For HfTi4N5 (I4/m), the strain along [001] under uniaxial stress is varied until the volume per atom comes to 10.288 Å³, within 0.010 Å³. The calculations use PBE in VASP. Only the settings 0, +1, +2 and +3 % are available for runs.

A first calculation at 0 % yields 10.082 Å³. Value too low. The correction follows from the fact that stretching a crystal usually gives it more volume, so +1 % is run next and gives 10.148 Å³. From the last two runs, a linear estimate gives roughly +3.1 %. The closest setting that can be used is +3 %. It yields 10.287 Å³. This matches the target within tolerance. Three runs in total.